Let's find which biaxial strain in the (0001) plane brings the volume per atom of Hf2Ta2NbC5 (R-3m) to 11.736 Å³, within 0.030 Å³. The calculations use PBE in CP2K 2026.2. Runs exist for -2, -1, 0, +1 and +2 %. Those are the only settings we can pick from.

So first we try 0 %. That gives 11.569 Å³.

The value so far is too low. We know that stretching a crystal usually gives it more volume, so the next setting should lie on the side that corrects this. That points to +2 %, which gives 11.896 Å³.

A linear estimate from the last two points puts the target near +1.0 %. So we go to +1 %, the closest available setting, and get 11.732 Å³.

This result is within the tolerance, which ends the search.